## Screening crystals that contain sodium for a chosen minimum direct gap

We seek a crystal among 9 crystals that contain sodium with a minimum direct gap of 2.80 eV, within 0.20 eV. The minimum direct gap is computed for one candidate at a time. The calculations use BLYP in Quantum ESPRESSO. All structures had been relaxed with PBEsol before this step.

The table below lists the known mean atomic mass of each candidate.

```json
[
  {"candidate": "NaBiF6", "structure": "R-3", "mean atomic mass (u)": 43},
  {"candidate": "CsNaICl", "structure": "P4/mmm", "mean atomic mass (u)": 80},
  {"candidate": "NaAsF6", "structure": "R-3", "mean atomic mass (u)": 26},
  {"candidate": "NaAgICl", "structure": "P4/mmm", "mean atomic mass (u)": 73},
  {"candidate": "Na4LiF5", "structure": "R-3m", "mean atomic mass (u)": 19},
  {"candidate": "NaTaO3", "structure": "R3c", "mean atomic mass (u)": 50},
  {"candidate": "NaPF6", "structure": "R-3", "mean atomic mass (u)": 21},
  {"candidate": "NaTaSe3", "structure": "R3c", "mean atomic mass (u)": 88},
  {"candidate": "NaInICl", "structure": "P4/mmm", "mean atomic mass (u)": 75}
]
```

The choice rests on earlier results for crystals that contain sodium. There, a higher mean atomic mass mostly comes with a smaller minimum direct gap.

First candidate: NaInICl, with a minimum direct gap of 1.08 eV.

This is too low. So a crystal with a lower mean atomic mass comes next. That is NaTaO3, with a mean atomic mass of 50 u. It gives 2.86 eV.

This crystal meets the target of 2.80 eV. The search stops here.